# Searching crystals that contain magnesium for a given formation energy

Here the question is which of 14 crystals that contain magnesium has a formation energy of -0.473 eV/atom, within 0.100 eV/atom. To answer it, I calculate the formation energy with LDA in VASP 6.6.1, one crystal at a time.

For each candidate, the mean nearest-neighbour distance is known from earlier calculations and is given here.

```
candidate     structure  mean nearest-neighbour distance (Å)
Mg2AgRh         Heusler                               2.7117
MgO            P6_3/mmc                               1.9950
MgZn4CdO6            R3                               1.9631
MgGeSn2N4           I-4                               1.9868
Na2MgCd        P6_3/mmc                               3.0091
MgSiO3             Pbcn                               1.6921
NaMgP            P6_3mc                               2.6111
BaMgVO4            I4mm                               2.0097
Mg3Zn5Te2Se6         P1                               2.4682
MgZn2Se3           Imm2                               2.4360
Mg3ZnO4            P3m1                               1.9534
Mg2ZnO3          P2_1/m                               2.0804
BaMg2Bi2          P-3m1                               3.0418
MgCdSn2O4          P4mm                               2.1416
```

For crystals that contain magnesium, earlier results suggest that the formation energy is mostly higher where the mean nearest-neighbour distance is larger. I let this guide the search.

1. For MgZn2Se3, the first crystal I calculate, the result is -0.843 eV/atom.
2. To bring the value up, I go to a crystal with a larger mean nearest-neighbour distance: NaMgP (2.6111 Å). It gives -0.473 eV/atom.

This candidate is the one I wanted, found after two runs.